Search for the biaxial strain in the (100) plane that gives MnFeGe4 (I422) the wanted in-plane stress

The aim is to find the biaxial strain in the (100) plane at which MnFeGe4 (I422) has an in-plane stress of 3.729 GPa (within 0.700 GPa), using PBEsol calculations carried out with GPAW. At -2, -1, +1 and +2 %, and at no other setting, runs could be performed.

The first run, at -1 %, gives -3.599 GPa.

Given that more stretching needs more tensile stress, and that the value so far is too low, the next setting is +1 %. It gives 3.261 GPa.

At +1 %, the value of 3.261 GPa agrees with 3.729 GPa within the tolerance.